We seek the biaxial strain in the (0001) plane at which YSc4N5 (R-3m) has a density of 4.91 g/cm³, within 0.02 g/cm³. The answer comes from PET-OMAD-S calculations in UPET 0.3.1. The available settings are -4.5, -3, -1.5 and 0 %. No others can be used.

The search begins at -3 %, with a result of 5.02 g/cm³. The value so far is too high. It is known that stretching a crystal usually lowers its density. The next run therefore used -1.5 % and gave 4.90 g/cm³.

The value falls within the tolerance. The search took two runs in all. The runs suggest, by interpolation, that 4.91 g/cm³ is reached exactly at about -1.62 %.